A target density among crystals of space group R3m

Which of 12 crystals of space group R3m has a density of 2.81 g/cm³, within 0.30 g/cm³? The density is calculated with MACE-MPA-0 in MACE, one candidate at a time.

The mean atomic mass of each candidate is already known:

```
candidate    mean atomic mass (u)
Fe2Co2Ni                     57.6
ScAlCdO4                     35.5
SnPbO2                       89.5
ZnGaIn3CdO8                  51.4
Y2Pt2SbP                    120.1
Al4AsP2N                     32.4
GdAgS2                       82.3
NiCu2Pt                      95.2
TaNbCN                       75.0
Li2CdSi2Sn                   50.2
ZnSnSeS                      73.8
Cu2Ag3PdSn2                  99.3
```

Earlier results for crystals of space group R3m link mean atomic mass and density: where the mean atomic mass is higher, the density is mostly higher. This rule guides the search. Cu2Ag3PdSn2 comes first. Its density is 9.52 g/cm³. Since the value is too high, ScAlCdO4 follows, with its lower mean atomic mass of 35.5 u. The result is 4.85 g/cm³. That is too high, so a crystal with a lower mean atomic mass comes next: Al4AsP2N, with 32.4 u. It gives 2.88 g/cm³. It is therefore the crystal that was sought, and no further candidates need checking.